At which biaxial strain in the (100) plane does the density of Zn5CdO6 (Cm) reach 6.184 g/cm³, within 0.020 g/cm³? I answer this with LDA calculations in VASP. Available settings: -1.2, 0, +1.2 and +2.4 %. Calculations at other settings are not possible.

I start at 0 % and obtain 6.140 g/cm³.

So far the result is too low. Because stretching a crystal usually lowers its density, the next run used -1.2 %. It gives 6.217 g/cm³. I stop here without a hit. The target, 6.184 g/cm³, falls between the results for the adjacent settings -1.2 % and 0 %, and neither result is close enough. I record -1.2 % as the closest, with 6.217 g/cm³, and a linear estimate of about -0.7 % for the point where 6.184 g/cm³ would be reached.